**Search over pressure for a chosen lattice parameter a of Mn3AlC (Pm-3m)**

At which pressure does the lattice parameter a of Mn3AlC (Pm-3m) reach 3.830 Å, within 0.003 Å? I answer this with RPBE calculations in VASP 6.6.1. Calculations can be run at 0, 2.5, 5 and 10 GPa, but not at values in between or beyond these.

At 10 GPa, the first calculation yields 3.773 Å. So far the result has been too low. Pressure usually shortens the lattice parameters, which is why I chose 5 GPa for the next run. The result was 3.800 Å. From the last two runs, a linear estimate gives roughly −0.6 GPa. I use 0 GPa, as close as the settings allow, and get 3.831 Å. This result is close enough to the target of 3.830 Å, and I end the search after three runs.

For reference, here are all the runs from this workflow in the order in which they were carried out.

<table>
<tr><th>pressure (GPa)</th><th>a (Å)</th></tr>
<tr><td>10</td><td>3.773</td></tr>
<tr><td>5</td><td>3.800</td></tr>
<tr><td>0</td><td>3.831</td></tr>
</table>